The search covers 10 crystals that contain sulfur and seeks a Young's modulus of 132.29 GPa, within 4.00 GPa. The Young's modulus of each candidate is calculated separately with PET-OMAD-S+D3(BJ) in UPET 0.3.1.

The volume per atom of the candidates, as obtained in earlier calculations, is summarised in the following table.

```
candidate   structure  volume per atom (Å³)
Al2Ga5InS8       P3m1                 20.75
Mg2SeS          P-4m2                 23.52
Be2SeS          I-42d                 15.01
Mg4TeSe2S        Pmm2                 25.88
Zn5TeS4           R3m                 20.20
Be2TeS          P-4m2                 17.36
MgZn5S6          Pmm2                 19.18
InAs3Se3S3        R3m                 20.46
Al2SeS            R3m                 21.81
Zn5Te2Se2S       Imm2                 23.06
```

For crystals that contain sulfur, earlier results indicate that the volume per atom and the Young's modulus mostly move in opposite directions: a larger volume per atom tends to accompany a smaller value of Young's modulus. The choice of candidates follows this.

The calculation for Mg4TeSe2S, taken first, yields 34.20 GPa. The result lies below the target. The search therefore moves to Be2TeS, whose volume per atom is smaller at 17.36 Å³, and obtains 131.00 GPa. This crystal fulfils the condition, which concludes the search.